## Searching crystals of three elements for a target Debye temperature

Which of 10 crystals of three elements has a Debye temperature of 320.0 K, within 9.0 K? The Debye temperature is calculated with r2SCAN+SOC in the unnamed code for one candidate at a time. The table below lists the mean nearest-neighbour distance of every candidate, taken from earlier calculations.

```
candidate,mean nearest-neighbour distance (Å)
Na2CdGe (F-43m),3.0092
GaIn3N4 (Pm),2.0515
Sr3BiAs (Pm-3m),3.1728
Ga4PN3 (P-43m),2.0334
PdRuSi2 (P4/mmm),2.5556
Sr3BiP (Pm-3m),3.1193
TaRuSb (half-Heusler),2.6644
Y2Al5In (I4/mmm),3.0416
Ga3In2Sb5 (C2),2.6950
VRuSb (half-Heusler),2.6012
```

Among crystals of three elements, a larger mean nearest-neighbour distance mostly goes with a smaller value of Debye temperature, according to earlier results. The search makes use of this.

The first candidate is Ga4PN3, with a Debye temperature of 562.6 K. Too high a value calls for a larger mean nearest-neighbour distance, so Na2CdGe (3.0092 Å) follows. It gives 248.8 K. A linear estimate from the last two results puts the target near a mean nearest-neighbour distance of 2.7878 Å. The nearest remaining candidate is Ga3In2Sb5 (2.6950 Å), which yields 237.3 K. Contrary to the rule of thumb, Ga3In2Sb5 lies further from the target than the previous candidate. Other factors besides the mean nearest-neighbour distance evidently matter, and the search goes on. Because the result is too low, PdRuSi2 is calculated next. Its mean nearest-neighbour distance of 2.5556 Å is smaller, and it yields 357.6 K. A straight line through the last two results places the target at a mean nearest-neighbour distance of about 2.5992 Å. Of the remaining candidates, VRuSb comes closest with 2.6012 Å, and it gives 323.5 K. This crystal matches the target 320.0 K, so the search stops here after five runs.